At which strain along [100] under uniaxial stress does the mean nearest-neighbour distance of Ti3PtSi4 (P2_1/m) reach 2.478 Å, within 0.001 Å? Calculations with PET-MAD-S 1.6 in UPET answer this. Calculations are available only at -1.2, 0, +1.2 and +2.4 %.

Starting at 0 %, the value is 2.475 Å.

This is too low, and one run does not show which way to go, so a second run follows at +1.2 %. It gives 2.471 Å.

A linear estimate from the last two runs puts the target near −0.9 %. The closest available setting is −1.2 %, which gives 2.478 Å.

That is close enough to 2.478 Å. The search needed three runs in all.